This section seeks the biaxial strain in the (001) plane that brings the mean nearest-neighbour distance of In2Pt (antifluorite) to 2.768 Å within 0.001 Å, using a series of PBEsol calculations in VASP. The set of settings at which calculations were possible is limited to -2, -1, 0, +1 and +2 %.

Calculated at -1 %, the value is 2.753 Å. At this stage the result is too low. It is known that stretching a crystal usually moves its atoms apart, and the search therefore moves to +1 %. This setting gives 2.768 Å. The result is therefore within the tolerance, and the search concludes.